I looked for the strain along [001] under uniaxial stress at which the uniaxial stress of SiO2 (Pna2_1) hits 2.0 GPa (tolerance 0.2 GPa), using PBE in VASP 6.6.1. Runs are only available at -3, -1.5, +1.5 and +3 %.

The first run, at +1.5 %, gives 1.0 GPa.

More stretching needs more tensile stress. With the current value too low, that points to +3 %, and the run there gives 2.0 GPa.

This is within the tolerance, and the search is done.